This search looks for the strain along [001] under uniaxial stress that gives BaZrO3 (cubic perovskite) a volume per atom of 14.951 Å³, within 0.010 Å³. Each run is a calculation with r2SCAN in VASP 6.6.1. The calculations could be run only at 0, +0.75, +1.5 and +2.25 %.

The search begins at +1.5 %, which gives 15.015 Å³. A known effect guides the next step: stretching a crystal usually gives it more volume. The value so far is too high. So the search moves to +0.75 %. That run gives 14.949 Å³. It lies within the tolerance of the target. No further run is needed.